**Searching crystals that contain niobium for a given effective electron mass**

I look for an effective electron mass of 1.47 mₑ, within 0.06 mₑ, among 11 crystals that contain niobium. The calculations are done with PBEsol in the unnamed code, one crystal at a time. For each candidate the band gap is already available from earlier calculations. I list them here.

| candidate | structure | band gap (eV) |
|---|---|---|
| Rb2KTaNb2O9 | P3m1 | 2.24 |
| BaMg3Nb2Al2O12 | I4mm | 0.98 |
| YNbO4 | P4/nbm | 3.63 |
| Hf2NbGaO8 | I-4 | 3.08 |
| Nb2O5 | I4/mmm | 1.00 |
| Li4TaNbVBiO12 | R3 | 1.63 |
| TaNbS5 | P1 | 0.32 |
| Rb2KTa2NbO9 | P3m1 | 2.19 |
| Sc2TaNbO8 | P2 | 3.72 |
| Nb2Ag2N3F3 | C2 | 1.20 |
| Sr2LaNbO6 | Pmm2 | 2.43 |

Earlier results for crystals that contain niobium show that those with a larger band gap mostly have a larger effective electron mass. I use this to guide my choice. My first choice is BaMg3Nb2Al2O12, with a result of 0.53 mₑ. The result is too low. The next candidate should have a larger band gap, so I take Rb2KTa2NbO9, with 2.19 eV, and obtain 0.53 mₑ. The value falls short, so I look for a larger band gap and pick Hf2NbGaO8, at 3.08 eV. Its result is 1.50 mₑ. The result for Hf2NbGaO8 is 1.50 mₑ, which meets the target of 1.47 mₑ after three runs.